### Finding the pressure that gives ZrHfSe2O2 (Pmm2) the wanted mean nearest-neighbour distance

We're searching for the pressure that gives ZrHfSe2O2 (Pmm2) a mean nearest-neighbour distance of 2.203 Å, plus or minus 0.002 Å, by running PBEsol in VASP at several settings. We can only run the calculation at a fixed set of settings, namely 0, 2.5, 5 and 10 GPa.

The first run, at 0 GPa, gives 2.219 Å.

The value so far is too high. We know that pressure usually brings the atoms closer together, so the next setting should lie on the side that corrects this. That points to 2.5 GPa, which gives 2.204 Å.

This result is within the tolerance, which ends the search.